### Search over volume per atom for a target pressure of W (bcc)

Target: pressure of W (bcc) equal to -6.4 GPa, within 1.0 GPa. The volume per atom needed is found from HSE06 calculations in the unnamed plane-wave code. Runs are possible only at the following settings: 14.897, 15.214, 15.696, 15.847, 15.848, 16.164, 16.482 and 16.798 Å³.

Run 1, at 14.897 Å³: 22.7 GPa. The value so far is too high. Since a smaller volume means a higher pressure, the next setting was taken on the side this indicates: 15.696 Å³, which gave 2.8 GPa. The linear estimate is about 16.065 Å³. Nearest setting: 16.164 Å³. Result: -7.0 GPa. This meets the target of -6.4 GPa within the tolerance. No further runs were made.